Which biaxial strain in the (001) plane brings the mean nearest-neighbour distance of Ca3SbAs (Pmm2) to 2.9830 Å, within 0.0020 Å? The answer is sought with vdW-DF-cx in SIESTA 5.4.2. Calculations are available only at the following settings: -1, 0, +1 and +2 %.

The search begins at 0 %, with a result of 2.9713 Å. The value so far is too low. Since stretching a crystal usually moves its atoms apart, the next run moves to +2 %, which gives 2.9978 Å. A straight line through the last two runs reaches the target at about +0.9 %. The nearest available setting is +1 %, which gives 2.9843 Å. With this value inside the tolerance, no further runs are needed.